We search 13 crystals of space group Pm for a band gap of 1.21 eV. The tolerance is 0.05 eV. Candidates are calculated one at a time with HSE06 in PySCF. Structure relaxation was done separately, with PBEsol. For each candidate, the mean atomic mass is already known:

| candidate | mean atomic mass (u) |
|---|---|
| AlGaIn2N4 | 47.8 |
| LiCuBrCl | 46.5 |
| Cd3HgSeS3 | 89.1 |
| Sc2ZnSnN4 | 41.3 |
| AlGaIn2P4 | 56.3 |
| Al2In2SbAsP2 | 67.8 |
| Al2GaInSbAsP2 | 62.1 |
| Al4Sb2AsP | 57.2 |
| Ga4Sb2AsP | 78.5 |
| ScZnAlSnN4 | 39.0 |
| Al3GaSbAs2P | 56.7 |
| Al2In2AsP3 | 56.4 |
| Sn4TeSeS2 | 93.2 |

The trend holds within crystals of space group Pm. Earlier results link a higher mean atomic mass to a smaller band gap in most cases. So the mean atomic mass guides the choice.

First candidate: Cd3HgSeS3, with a band gap of 1.12 eV.

The last result is too low. So the next candidate has a lower mean atomic mass: Ga4Sb2AsP, at 78.5 u. It gives 0.80 eV.

The rule of thumb does not hold for Ga4Sb2AsP. Its result moved away from the target. Clearly, the mean atomic mass is not the only factor. We are below the target. We pick a crystal with a lower mean atomic mass. That is Al2In2SbAsP2, with 67.8 u, and it gives 1.05 eV.

The linear estimate from the last two results is a mean atomic mass of about 61.0 u. Among the remaining candidates, Al2GaInSbAsP2 is nearest, with 62.1 u. The result is 0.67 eV.

This goes against the rule of thumb: Al2GaInSbAsP2 lies further from the target. The mean atomic mass alone does not decide the outcome. We go on. We are below the target. We pick a crystal with a lower mean atomic mass. That is LiCuBrCl, with 46.5 u, and it gives 2.56 eV.

Linear estimate from the last two results: mean atomic mass about 57.6 u. Closest remaining candidate Al4Sb2AsP (57.2 u) gives 1.20 eV.

This is the crystal we wanted. No further candidates are needed.